Which of 11 crystals of space group P3m1 has a density of 4.97 g/cm³, within 0.10 g/cm³? This is found by calculations with PBE in VASP, one candidate at a time. The mean atomic mass is already known for each candidate. It is listed below.

```
candidate,mean atomic mass (u)
Al4N3,21.42
Zn4SO3,42.70
Tl3ICl2,135.16
ZnBe3Se,34.28
MgSnSb2,96.63
ZnBe2Te5,90.18
Al3InN4,31.47
Ga3B2As,50.95
Si2BiTe5,112.89
NaOs,106.61
Ga2SnO2,58.03
```

Earlier results are available for crystals of space group P3m1. They show that those with a higher mean atomic mass mostly have a higher density, and the candidates are chosen accordingly.

The search begins with Al4N3. It gives 3.03 g/cm³. The result is too low. A higher mean atomic mass is therefore sought. Ga3B2As is chosen (50.95 u), and it gives 5.72 g/cm³. The last two results are joined by a straight line. It meets the target near a mean atomic mass of 42.72 u. So Zn4SO3 is taken, at 42.70 u, and gives 5.01 g/cm³. The crystal sought has therefore been found.